Finding the share of Sb replaced by As that gives InSb (zinc blende) a chosen lattice parameter a

Calculations with PBE+D3(BJ) in CP2K seek the share of Sb replaced by As at which the lattice parameter a of InSb (zinc blende) equals 6.2369 Å, within 0.0200 Å. Runs can be made at 0, 25, 50, 75 and 100 % only.

A first calculation at 50 % yields 6.3462 Å.

The value is too high. With only one run, the direction is unclear. A run at 25 % gives 6.4560 Å.

The last two runs define a straight line. It meets the target at about 75 %. The next run is at 75 %, the nearest setting. The result is 6.2365 Å.

The result lies within the tolerance. No further runs were needed.

All runs are given in the following table. They appear in the order in which they were made.

```
share replaced (%),a (Å)
50,6.3462
25,6.4560
75,6.2365
```